For GaN (zinc blende), the biaxial strain in the (110) plane is varied until the volume per atom comes within 0.020 Å³ of 11.045 Å³. All runs use Stillinger-Weber in LAMMPS 22 Jul 2025. No setting other than -3, -2, -1 and 0 % is open for a run.

The first calculation is done at 0 %. It gives 11.483 Å³. The value so far is too high. It is known that stretching a crystal usually gives it more volume. The next setting is therefore -2 %. It gives 11.194 Å³. A straight line through the last two runs reaches the target at about -3.0 %. The nearest available setting is -3 %. It gives 11.053 Å³. This lies close enough to the target of 11.045 Å³. The search stops after three runs.